We want to find the biaxial strain in the plane normal to [001] at which InHO2 (Pnnm) has a shortest interatomic distance of 1.224 Å, give or take 0.001 Å. The runs use PBEsol in the unnamed code. Calculations are possible at -3.23, -2.91, -2.04, 0 and +1.89 %, and at no other settings.

At 0 %, the first calculation comes out at 1.216 Å. Running +1.89 % next gives 1.224 Å. This setting was chosen because the value was too low and stretching a crystal usually moves its atoms apart. The result falls within the tolerance, which completes the search.